I want to find, among 12 crystals of two elements, one with a shear modulus of 102.04 GPa, within 2.00 GPa. I compute the candidates one after another with PW91 in SIESTA. Before starting, I collect the known volume per atom of each candidate from earlier calculations in a table.

```
candidate	structure	volume per atom (Å³)
PdSi	CsCl type	14.66
HgTe	zinc blende	36.58
HfO2	I4_1/amd	14.26
SnO	rock salt	16.99
SrBr2	fluorite	34.47
MgO	Pm-3n	15.18
SrI2	fluorite	43.63
Li2In	Cmcm	18.93
RuSi	P2_13	13.46
TiAu	CsCl type	17.47
Ta2Cu	P4/mmm	18.02
LaS	rock salt	25.77
```

In earlier results for crystals of two elements, the ones with a larger volume per atom have mostly shown a lower shear modulus. This guides which candidate I try next.

For the first candidate, MgO, the result is 31.15 GPa.

The value is below the target. I move to RuSi, whose volume per atom is smaller (13.46 Å³), and obtain 103.24 GPa.

With this crystal the target is met, and I end the search after two runs.